### Search over pressure for a chosen volume per atom of MgCdS2 (P3m1)

Goal: find the pressure that brings the volume per atom of MgCdS2 (P3m1) to 22.4 Å³, give or take 0.1 Å³. Method: WC, code: SIESTA 5.4.2. Runs are possible only at 0, 2, 4 and 8 GPa.

A first calculation at 0 GPa yields 23.7 Å³.

Our last value was too high, and since pressure lowers the volume per atom, we know where to look next. The run at 4 GPa gives 22.4 Å³.

The result lies within the tolerance, and we stop the search at this point.